At what strain along [100] under uniaxial stress does CaHfAl2O6 (Imm2) reach a minimum direct gap of 4.10 eV, to within 0.01 eV? Calculations with PBEsol in VASP 6.6.1 can settle this. For this one, runs can be done at -1.2, 0, +1.2 and +2.4 % and nowhere in between.

A first calculation at 0 % comes out at 4.14 eV.

Too high, but a single run doesn't show the trend. A second run at -1.2 % gives 4.18 eV.

Drawing a straight line through the last two points puts the target near +1.2 %. The closest setting I can use is +1.2 %, and it gives 4.10 eV.

That is within the tolerance, so the search stops here.